## Screening films with (110) faces that contain tungsten for a chosen value of work function

Which of these 10 films with (110) faces that contain tungsten has a work function of 5.066 eV, within 0.030 eV? I answered this with r2SCAN calculations in VASP, one candidate after another.

From earlier calculations I already have the mean nearest-neighbour distance for every candidate, listed below.

| candidate | crystal structure | film | mean nearest-neighbour distance (Å) |
|---|---|---|---|
| WB(110) | I4_1/amd | 6.6 Å | 2.01 |
| WSnTe4(110) | Imma | 8.4 Å | 2.70 |
| NiW(110) | P4/mmm | 9.3 Å | 2.55 |
| NbWGe4(110) | C2/m | 12.4 Å | 2.66 |
| W6C5(110) | C2/m | 13.1 Å | 2.07 |
| WMo2(110) | I4/mmm | 8.9 Å | 2.66 |
| AlRu2W(110) | Heusler | 10.7 Å | 2.57 |
| WMo(110) | CsCl type | 8.9 Å | 2.67 |
| CuPt2W(110) | P4/mmm | 3.9 Å | 2.60 |
| WMoSi4(110) | P4/mmm | 9.0 Å | 2.53 |

For films with (110) faces that contain tungsten, earlier results suggest that the work function is mostly larger when the mean nearest-neighbour distance is larger. I pick the next candidate with this in mind.

For NbWGe4(110), the first candidate, I get 4.902 eV. The value falls short, so the next candidate is WSnTe4(110), with the larger mean nearest-neighbour distance of 2.70 Å. I get 5.091 eV. The result is close enough to 5.066 eV, which makes this the crystal I was after.